Using PBEsol in Quantum ESPRESSO 7.5, I compute the ionisation energy of one candidate after another among 11 films that contain nitrogen until one is at 5.21 eV to within 0.10 eV.

Earlier calculations give the following mean nearest-neighbour distances for the candidates:

\begin{tabular}{lrrr}
\hline
candidate & crystal structure & film & mean nearest-neighbour distance (Å) \\
\hline
AlGaInN3(001) & P2\_1 & 4.9 Å & 1.87 \\
Si2N2O(010) & Cmc2\_1 & 11.0 Å & 1.65 \\
Ca2BrN(11-20) & R-3m & 3.7 Å & 2.38 \\
Sc3Al2N5(110) & I4/mmm & 8.7 Å & 2.07 \\
Al3InN4(010) & Cm & 4.8 Å & 1.86 \\
MgZnNF(11-20) & P-6m2 & 7.0 Å & 1.94 \\
AlGaB2N4(11-20) & P3m1 & 5.7 Å & 1.55 \\
ScGaN2(11-20) & R3m & 9.9 Å & 1.95 \\
Sc2AlN3(10-10) & P-3m1 & 5.3 Å & 1.94 \\
TaNO(100) & P2\_1/c & 14.7 Å & 1.99 \\
MgSiN2(110) & I-42d & 8.1 Å & 1.79 \\
\hline
\end{tabular}

I go by a trend among films that contain nitrogen: a larger mean nearest-neighbour distance usually comes with a lower ionisation energy.

I started with MgZnNF(11-20) and got 4.59 eV.

Below target. Next candidate: MgSiN2(110), mean nearest-neighbour distance 1.79 Å, which is smaller. It gives 5.36 eV.

The last two results point, along a straight line, to a mean nearest-neighbour distance near 1.82 Å. I ran Al3InN4(010), whose mean nearest-neighbour distance is 1.86 Å, and got 5.31 eV.

That matches 5.21 eV within tolerance, so I have my crystal.